The question was which of 13 films that contain hafnium has a density of states near the Fermi level of 1.10 states/eV per atom, within 0.03 states/eV per atom. The density of states near the Fermi level had to be calculated with PBE in the unnamed plane-wave code for one candidate at a time. From earlier calculations, the mean nearest-neighbour distance of every candidate is already known. The values are as follows.

```json
[
  {"candidate": "HfNi4As2(001)", "crystal structure": "P4_2/mnm", "film": "9.4 Å", "mean nearest-neighbour distance (Å)": 2.3978},
  {"candidate": "MgZr3Hf2(11-20)", "crystal structure": "–", "film": "10 Å, Mg at the surface", "mean nearest-neighbour distance (Å)": 3.0835},
  {"candidate": "Hf2Cd(001)", "crystal structure": "I4/mmm", "film": "6.9 Å", "mean nearest-neighbour distance (Å)": 3.0995},
  {"candidate": "HfNbW2C3(11-20)", "crystal structure": "R3m", "film": "6.3 Å", "mean nearest-neighbour distance (Å)": 2.0749},
  {"candidate": "HfPtBi(110)", "crystal structure": "I4mm", "film": "7.2 Å", "mean nearest-neighbour distance (Å)": 2.8163},
  {"candidate": "HfAl(11-20)", "crystal structure": "WC type", "film": "9.2 Å", "mean nearest-neighbour distance (Å)": 2.8522},
  {"candidate": "HfTa3V2C6(11-20)", "crystal structure": "–", "film": "9 Å, Hf at the surface", "mean nearest-neighbour distance (Å)": 2.1261},
  {"candidate": "HfVN2(001)", "crystal structure": "Pmmn", "film": "10.2 Å", "mean nearest-neighbour distance (Å)": 2.1259},
  {"candidate": "ZrHf5N6(10-10)", "crystal structure": "P-62m", "film": "14.2 Å", "mean nearest-neighbour distance (Å)": 2.2135},
  {"candidate": "HfTiSi2Ge2(110)", "crystal structure": "F222", "film": "6.5 Å", "mean nearest-neighbour distance (Å)": 2.5271},
  {"candidate": "HfC(110)", "crystal structure": "rock salt", "film": "6.6 Å", "mean nearest-neighbour distance (Å)": 2.1709},
  {"candidate": "Hf2TiWC4(010)", "crystal structure": "C2/m", "film": "4.8 Å", "mean nearest-neighbour distance (Å)": 2.1383},
  {"candidate": "Hf2W10Si15Ge3(010)", "crystal structure": "–", "film": "12 Å, Hf at the surface", "mean nearest-neighbour distance (Å)": 2.5688}
]
```

For films that contain hafnium, earlier results indicate that the density of states near the Fermi level is mostly higher where the mean nearest-neighbour distance is larger. The choice of candidates followed this.

I began with Hf2TiWC4(010), whose density of states near the Fermi level came out as 0.49 states/eV per atom. Since this falls short of the target, I turned to a crystal with a larger mean nearest-neighbour distance, namely HfTiSi2Ge2(110) (2.5271 Å), and obtained 0.48 states/eV per atom. The value for HfTiSi2Ge2(110) departed from the target rather than approaching it. The mean nearest-neighbour distance therefore cannot be all that matters, but the search continued. As the value was too low, I moved to MgZr3Hf2(11-20), whose mean nearest-neighbour distance of 3.0835 Å is larger. It gave 1.09 states/eV per atom. That result identifies the crystal I was looking for, and no further candidates were examined.